# Adjusting strain along [001] under uniaxial stress to reach a specified band gap in PbTiO3 (I4/m)

Which strain along [001] under uniaxial stress gives PbTiO3 (I4/m) a band gap of 2.68 eV, to within 0.01 eV? This is determined by calculations with r2SCAN in VASP. No settings other than -3.6, -2.4, -1.2 and 0 % can be run.

The search begins at -2.4 %, which gives 2.75 eV. The value is too high, and a single point gives no direction. A second run at -1.2 % gives 2.68 eV. This is within the tolerance, and the search ends after two runs.